Which biaxial strain in the (11-20) plane gives MgZnO2 (P3m1) a density of 4.130 g/cm³, within 0.006 g/cm³? Calculations with PBEsol, carried out in VASP 6.6.1, settle this. The accessible settings are limited to 0, +1, +2 and +3 %.

The first setting tried is 0 %. It gives 4.261 g/cm³. Because stretching a crystal usually lowers its density, the search can respond to a value that is too high in a definite way. It continues with +1 %. That run gives 4.220 g/cm³. A straight line through the last two runs reaches the target at about +3.2 %. The nearest available setting is +3 %, which gives 4.133 g/cm³. This lies within the tolerance of the target, and the search ends.